The task is to find the pressure at which Mg2SiO4 (Pnma) has a band gap of 4.917 eV, to within 0.020 eV. The calculations use PBE in VASP. The choice of settings is limited to 0, 2.5, 5 and 7.5 GPa.

The search begins at 0 GPa, with a result of 4.663 eV. The first result, taken at an end of the range, was too low. This leaves only one direction open. Running with 2.5 GPa gives 4.791 eV. The linear estimate from the last two runs is about 5.0 GPa. We use the closest setting, 5 GPa, and get 4.909 eV. The value is close enough to the target, so the search ends after three runs.